### Which of the crystals of space group Pm that contain nitrogen has the wanted formation energy

The task is to find, among 11 crystals of space group Pm that contain nitrogen, one whose formation energy is -0.5644 eV/atom to within 0.0400 eV/atom. Each candidate is calculated separately with PET-MAD-S 1.6 in UPET 0.3.1.

The table below lists the volume per atom of every candidate, taken from earlier calculations.

| candidate | volume per atom (Å³) |
|---|---|
| YAl3N4 | 12.17 |
| Ga3InN4 | 12.36 |
| TaNb4C2N3 | 11.14 |
| Si2SnN4 | 12.08 |
| Mo2Sn2N5F5 | 15.02 |
| In4SbAs2N | 25.94 |
| ZrSn2N4 | 16.52 |
| Al2Ga4P3N3 | 15.22 |
| Nb3Ga3N8 | 13.89 |
| ZrHf3SiCN2 | 13.78 |
| Ga2In2As3N | 21.98 |

In crystals of space group Pm that contain nitrogen, as earlier results show, the formation energy is mostly higher where the volume per atom is larger. This points to which candidate to take. First, ZrSn2N4 is calculated. The result is -0.4079 eV/atom. The value exceeds the target, which points to a crystal with a smaller volume per atom. Mo2Sn2N5F5 has 15.02 Å³, and its calculation gives -1.0442 eV/atom. From a straight line through the two latest results, we expect the target near a volume per atom of 16.15 Å³. The nearest remaining candidate is Al2Ga4P3N3, with 15.22 Å³, which gives -0.5546 eV/atom. This crystal meets the target of -0.5644 eV/atom within the tolerance, so it is the one we wanted.